Calculations with PBE in VASP are carried out at several values of the pressure until the volume per atom of Ge2Sb2Te3S2 (Cm) lies within 0.2 Å³ of 26.5 Å³. Runs can be performed only at 0, 2, 4 and 6 GPa.

A first run at 6 GPa gives 25.5 Å³.

The last value was too low, and pressure lowers the volume per atom. Accordingly, 4 GPa is tried next and yields 26.5 Å³.

This falls within the tolerance of the target, so the search ends.